Calculations with vdW-DF-cx in Quantum ESPRESSO are used to find out which strain along [11-20] under uniaxial stress brings the minimum direct gap of WSe2 (P6_3/mmc) to 1.42 eV, to within 0.01 eV. For the relaxation of the crystal structures, PBE+D3(BJ) was used, a different method from the one behind these values. Only a fixed set of settings is available for the runs, namely 0, +1, +2 and +3 %.

The value at 0 %, the first setting tried, is 1.56 eV. Since the first result was too high and it came from the setting at the very end of the range, the search had to move in the only direction left. This led to +1 %, which gave 1.51 eV. From the last two runs, a straight line would reach the target near +2.8 %. Since the nearest available setting is +3 %, the next run uses it and gives 1.42 eV. This result is close enough to the target of 1.42 eV, and the search stops after three runs.